**A target density among crystals that contain phosphorus**

Which of 12 crystals that contain phosphorus has a density of 5.92 g/cm³, within 0.20 g/cm³? The density is calculated with PBE+D3(BJ) in VASP 6.6.1, one candidate at a time.

The mean atomic mass is already known for every candidate:

```
candidate    structure  mean atomic mass (u)
PN           CsCl type                  22.5
Al2BP             P3m1                  23.9
InP          rock salt                  72.9
BiPO              P3m1                  85.3
LiP2              Cmce                  23.0
PH12C6SN3          R3m                   8.2
NaP6            P6/mmm                  29.8
AlP8              Pmm2                  30.5
BP         zinc blende                  20.9
Ca3AsP           Pm-3m                  45.2
LaPd3P           I-43m                  97.8
ZrP           P6_3/mmc                  61.1
```

Previous results for crystals that contain phosphorus suggest a link: a higher mean atomic mass mostly comes with a higher density. The choice of candidates follows this.

For a start, LiP2 is taken. Its density is 2.54 g/cm³.

That is too low, so the next candidate has a higher mean atomic mass: ZrP, with 61.1 u. It gives 5.61 g/cm³.

Joining the last two results by a straight line suggests a mean atomic mass of about 64.9 u. InP, at 72.9 u, is the nearest remaining candidate and gives 5.93 g/cm³.

The result meets the target value 5.92 g/cm³. This crystal is the one sought, found after three runs.